# Finding the biaxial strain in the (11-20) plane that gives NaNbS2 (P6_3/mmc) the wanted strain normal to the plane

At which biaxial strain in the (11-20) plane does the strain normal to the plane of NaNbS2 (P6_3/mmc) reach -1.105 %, within 0.100 %? I answer this question with PBEsol calculations in Quantum ESPRESSO. For this question, I am limited to -3, -1.5, +1.5 and +3 %.

A run at -3 % comes first, and it yields 1.933 %. My result is too high at this point. Since a crystal that is stretched in a plane usually gets thinner across it, the next setting should be +1.5 %. It gives -0.722 %. I am moving the right way but have not arrived yet. The next run, at +3 %, gives -1.328 %. Between the neighbouring settings +1.5 % and +3 % the result passes -1.105 %, but neither of them comes within the tolerance. Of the two, +3 % is closer, giving -1.328 %. If I draw a straight line between them, it meets the target at roughly +2.4 %.

I collect every run described above in the following table, in the order in which they were made.

| strain (%) | normal strain (%) |
|---|---|
| -3 | 1.933 |
| 1.5 | -0.722 |
| 3 | -1.328 |